Sought is the pressure at which AlN (wurtzite) has a lattice parameter a of 3.1009 Å, within 0.0010 Å. Calculations with PBEsol in GPAW are used. Only 0, 1.5, 3, 4.5 and 6 GPa are supported as settings for new runs.

A first run is made at 0 GPa, giving 3.1208 Å. It is known that pressure usually shortens the lattice parameters. With the current value too high, 3 GPa was therefore chosen next, and 3.1069 Å was obtained. A linear estimate from the last two runs puts the target near 4.3 GPa. At 4.5 GPa, the closest setting available, 3.1003 Å is obtained. This is within the tolerance, and the search ends.